Here the goal is an ionisation energy of 4.996 eV for Ga3InAs4 (Cm), to within 0.020 eV, by adjusting the thickness of a film with (010) faces. I did the calculations with PBEsol in SIESTA 5.4.2. I took the crystal structures from an earlier relaxation with PBE and did not relax them again. For this I'm restricted to runs at 4.1, 6.2, 8.3 and 10.4 Å.

I started at 4.1 Å and got 5.418 eV. With the first run placed at one end of the range of settings and its result too high, all remaining candidates lie on a single side. Among them, 8.3 Å comes next, and it gives 5.112 eV. The change was in the right direction, just too small, so the next run was at 10.4 Å, which gives 4.997 eV. That meets the target within the tolerance, after three runs.